At which pressure does Ag3SbS3 (R3c) reach an effective hole mass of 0.475 mₑ, within 0.005 mₑ? This is determined by calculations with PBEsol in CP2K. Input structures: relaxed with PBE. The data set contains runs at 0, 0.5, 1, 1.5 and 2 GPa and at no other settings.

Starting value: 0.529 mₑ at 0 GPa.

Result of the first run, at an extreme setting: too high. Settings on one side are therefore excluded, and 1 GPa is run next. It gives 0.472 mₑ.

This is within the tolerance, and the search ends.

Interpolating between the calculated points gives about 0.947 GPa for exactly 0.475 mₑ.